The aim here is to find the strain along [1-100] under uniaxial stress at which SiGe2Pb (R3m) has a mean nearest-neighbour distance of 2.5074 Å, give or take 0.0006 Å. Each run uses PET-OMat-S in UPET. For this, the options are -3, -2, -1 and 0 %, with nothing outside that list.

First up is 0 %, giving 2.5118 Å. −2 % comes next, because the value is too high and stretching a crystal usually moves its atoms apart. This run gives 2.5029 Å. A linear estimate from the last two runs points to about −1.0 %. The closest setting we can use is −1 %, and it gives 2.5074 Å. This is close enough to 2.5074 Å, and the search ends.